Using VASP at the AM05 level, we search for the biaxial strain in the (001) plane at which the mean nearest-neighbour distance of Nb2AsP (Imm2) equals 2.555 Å within 0.002 Å. The available runs are restricted to settings of -1, 0, +1 and +2 %.

At +2 %, the first result is 2.565 Å.

The value obtained so far is too high. Since stretching a crystal usually moves its atoms apart, the next run used +1 %, which gave 2.554 Å. This falls within the tolerance, and the search is accordingly concluded.